**A search over biaxial strain in the (001) plane for a chosen minimum direct gap of GaAlSb2 (P-4m2)**

This search concerned the biaxial strain in the (001) plane needed for GaAlSb2 (P-4m2) to reach a minimum direct gap of 0.72 eV, within 0.02 eV. The minimum direct gap was calculated with HSE06@PBE, using GPAW 26.7.0. Before these calculations, the structures had been relaxed using r2SCAN. The calculations were restricted to the settings -1.2, 0, +1.2 and +2.4 %, and no other values were accessible.

Starting at −1.2 %, the first result was 1.19 eV. Since the first run was at the limit of the range and gave too high a value, every remaining candidate lay on one side of it. The following run used +1.2 % and returned 0.91 eV. Drawing a straight line through the last two results placed the target near +2.8 %. The closest setting available was +2.4 %, and it gave 0.73 eV. The result lay within the tolerance of the target, so the search for 0.72 eV was complete after three runs.